Goal: among 14 crystals of three elements, find one with an elastic constant C33 of 65.38 GPa within 7.00 GPa. Each candidate is calculated in turn with PBE using SIESTA.

From earlier calculations, each candidate has a known volume per atom:

\begin{tabular}{lr}
\hline
candidate & volume per atom (Å³) \\
\hline
ZnHgSe2 (P3m1) & 27.9 \\
HfMoN2 (P-6m2) & 11.0 \\
Al4Sb3As (P3m1) & 28.8 \\
LiInSe2 (R-3m) & 22.4 \\
CaZnO2 (P-6m2) & 14.3 \\
ZnPtGe2 (P-3m1) & 18.8 \\
FeAgAs (P4/nmm) & 15.8 \\
Ga2AsP (P-4m2) & 22.7 \\
ZnAgPt2 (P4/mmm) & 15.6 \\
Ca2AsH (P4/mmm) & 22.4 \\
LiBiO3 (R-3) & 13.3 \\
MgHfO3 (R32) & 11.9 \\
MgHgS2 (P4/mmm) & 20.4 \\
GaAuSe2 (R3m) & 27.1 \\
\hline
\end{tabular}

The choice is guided by earlier results for crystals of three elements: where the volume per atom is larger, the elastic constant C33 is mostly lower.

With Ga2AsP as the starting point, the result is 115.71 GPa.

Too high. Turning to a larger volume per atom, the next candidate is GaAuSe2 (27.1 Å³), which gives 61.11 GPa.

This crystal is the one sought, matching 65.38 GPa. The search ends after two runs.